## Adjusting the pressure to reach a set band gap in TiSnS4 (I-4m2)

The pressure at which the band gap of TiSnS4 (I-4m2) attains 0.647 eV, within 0.006 eV, was located by means of rSCAN calculations in GPAW 26.7.0. The crystal structures used in these calculations had previously been relaxed with PBE. Runs are available at 0, 1.5, 3 and 4.5 GPa and at no other settings.

At 1.5 GPa, the initial run gave a value of 0.634 eV. The value is too low, and one point alone does not indicate the direction of the trend. A second run at 4.5 GPa gave 0.424 eV. As the result moved the wrong way, the next point was chosen on the opposite side, at 0 GPa, where the value was 0.650 eV. With this value inside the tolerance, the search was concluded.